The minimum direct gap of Al2NCl (single layer) should come to 2.699 eV, within 0.007 eV. Runs with PBEsol in Quantum ESPRESSO search for the biaxial strain in its plane that gives it. Structures come from an earlier relaxation with PBE. The only available settings are 0, +0.75, +1.5 and +3 %.

Starting at 0 % gives 2.568 eV. The opening run took the outermost setting and fell short of the target. This leaves a single direction open. Moving to +0.75 % gives 2.609 eV. From the last two runs, a straight line points to about +2.40 %. Running at the nearest setting, +3 %, gives 2.704 eV. This meets the target of 2.699 eV within tolerance, and no further runs are needed.